**Finding the right volume per atom among crystals that contain molybdenum**

The task is to find, among 12 crystals that contain molybdenum, one with a volume per atom of 10.59 Å³, give or take 0.20 Å³. Candidates are calculated one by one with r2SCAN in the unnamed code. The candidates and their known values of mean atomic mass are these:

| candidate | structure | mean atomic mass (u) |
|---|---|---|
| Mo3B2 | P4/mbm | 62 |
| Zr3MoN4 | Cmmm | 53 |
| MoSnO4 | Cmmm | 46 |
| MoSiAs | P4/nmm | 66 |
| MoB2 | R-3m | 39 |
| AlWMo2 | P4_2/mmc | 101 |
| NbAlMo2 | Heusler | 78 |
| NbMoCN | P3m1 | 54 |
| NiMo | Pmma | 77 |
| WMo | Pmm2 | 140 |
| ZrNbMo2N4 | P2/m | 54 |
| MoSiSn | P3_212 | 81 |

For crystals that contain molybdenum, past results indicate that the mean atomic mass and the volume per atom tend to rise together. A higher mean atomic mass therefore points to a larger volume per atom, which informs the next choice. For Mo3B2, the first crystal calculated, the volume per atom is 11.36 Å³. To bring the value down, the next choice has a lower mean atomic mass: NbMoCN, at 54 u, giving 10.65 Å³. With that result, the search has found its crystal, after two runs.